A crystal with a given maximum zone-centre phonon frequency without LO shift among elemental crystals

Goal: a maximum zone-centre phonon frequency without LO shift of 514.2 cm⁻¹, within 10.0 cm⁻¹, among 8 elemental crystals. Candidates are calculated singly with TPSS in VASP.

Previous calculations supply the volume per atom for all candidates. They are collected in the following table.

\begin{tabular}{lrr}
\hline
candidate & structure & volume per atom (Å³) \\
\hline
Se & P3\_121 & 27.89 \\
Si & diamond & 20.25 \\
Sn & diamond & 36.16 \\
C & diamond & 5.70 \\
Te & P3\_121 & 34.68 \\
Ge & P6\_3/mmc & 23.75 \\
Ir & hcp & 14.40 \\
Ge & diamond & 23.76 \\
\hline
\end{tabular}

For elemental crystals, earlier results link volume per atom and maximum zone-centre phonon frequency without LO shift: where the volume per atom is larger, the maximum zone-centre phonon frequency without LO shift is mostly lower. This trend guides the choice.

We start with Sn and obtain 180.2 cm⁻¹.

The result is too low. With a smaller volume per atom of 27.89 Å³, Se is next and gives 220.6 cm⁻¹.

The value falls short of the target. A crystal with a smaller volume per atom is next, Si with 20.25 Å³, and it gives 508.4 cm⁻¹.

The match is within the tolerance, so the search over crystals is complete.